**Search over biaxial strain in the (100) plane for a chosen mean nearest-neighbour distance of GaCd2CuS4 (I-42m)**

At what biaxial strain in the (100) plane does the mean nearest-neighbour distance of GaCd2CuS4 (I-42m) come to 2.383 Å within 0.001 Å? I determined this with PBE calculations in the unnamed code. The available runs cover -3.6, -2.4, -1.2 and 0 % and nothing in between.

At -2.4 % the result is 2.377 Å.

At this point the value was too low, and it is known that stretching a crystal usually moves its atoms apart. Following that, I tried -1.2 %, which gave 2.383 Å.

This result meets the target within the tolerance, and two runs were enough.